PtSn3Se2S6 (Cm): pressure required for a target lattice parameter b

For PtSn3Se2S6 (Cm), the aim is a lattice parameter b of 3.6658 Å, within 0.0020 Å, by adjusting the pressure. Each run is calculated with PET-MAD-S 1.6+D3(BJ) in UPET. Runs could be performed at 0, 1, 2 and 3 GPa and at no other settings.

A first calculation at 3 GPa gives 3.6450 Å. The result is too low, and because pressure usually shortens the lattice parameters, the search moves to 2 GPa, where the value is 3.6554 Å. By a linear estimate from the last two runs, the target lies at about 1.0 GPa. The nearest setting, 1 GPa, yields 3.6668 Å. This falls within the tolerance, which concludes the search.